This search goes through 11 crystals that contain vanadium to find one with an entropy at 298 K of 16 J/(K·mol of atoms) within 1 J/(K·mol of atoms). The calculations use PET-OMAD-S in UPET, one crystal at a time. Earlier calculations provide the volume per atom for every candidate, as summarised below.

| candidate | structure | volume per atom (Å³) |
|---|---|---|
| V3Au | Pm-3n | 13.871 |
| VW3 | Fm-3m | 15.040 |
| Zr2VB6 | R-3m | 9.342 |
| TiVC2 | P4/mmm | 9.265 |
| HfV2B6 | R-3m | 8.423 |
| VInFe2 | Heusler | 12.754 |
| V2C | CdI2 type | 10.560 |
| NbVIr6 | Fm-3m | 14.142 |
| VSe | WC type | 14.832 |
| VW | CsCl type | 14.213 |
| ZrV2B6 | R-3m | 8.544 |

The choice of candidates is guided by earlier results for crystals that contain vanadium, in which a larger volume per atom mostly came with a higher entropy at 298 K.

We start with ZrV2B6, which gives 11 J/(K·mol of atoms).

To bring the value up, we go to a larger volume per atom. The candidate V2C, at 10.560 Å³, gives 16 J/(K·mol of atoms).

The search is complete after two runs, with this crystal as the result.